### Pressure as a means to set the maximum zone-centre phonon frequency without LO shift of BaSe (rock salt)

The target is a maximum zone-centre phonon frequency without LO shift of 110.26 cm⁻¹ ± 0.60 cm⁻¹ for BaSe (rock salt). The required pressure is found from LAK runs in VASP. The accessible settings are restricted to 0, 0.5, 1 and 1.5 GPa.

The first run, at 0 GPa, gives 105.64 cm⁻¹. Since the first run used an end setting and fell short, the remaining candidates lie on one side only. The next run, at 1 GPa, gives 111.46 cm⁻¹.

With the target enclosed by 0 GPa and 1 GPa, the next run is at 0.5 GPa. The result is 108.65 cm⁻¹. The neighbouring settings 0.5 GPa and 1 GPa bracket the target of 110.26 cm⁻¹, but neither result is within tolerance. The closest is 1 GPa, with 111.46 cm⁻¹. Linear interpolation between the two reaches the target at about 0.79 GPa.